# Crystals with the zinc-blende structure: a search by band gap

Our task is to find, among 9 crystals with the zinc-blende structure, a crystal whose band gap is 0.274 eV, within 0.060 eV. We use revTPSS in VASP 6.6.1 and calculate one candidate after another. The crystal structures themselves come from an earlier relaxation with PBE, a separate method. For every candidate, the mean atomic mass is known in advance:

```
candidate  mean atomic mass (u)
InBi                     161.90
HfC                       95.25
SiGe                      50.36
InSb                     118.29
SiC                       20.05
GaN                       41.87
BN                        12.41
InN                       64.41
InAs                      94.87
```

Earlier results for crystals with the zinc-blende structure show that those with a higher mean atomic mass mostly have a smaller band gap. We use this to guide our choice.

Our first candidate, BN, gives 4.309 eV.

We are above the target, which points to a higher mean atomic mass. The next candidate is InBi, with a mean atomic mass of 161.90 u, and it gives 0.000 eV.

That is too low, so next we try a crystal with a lower mean atomic mass: HfC, whose mean atomic mass is 95.25 u. It gives 0.271 eV.

We have found our crystal, so the search is finished.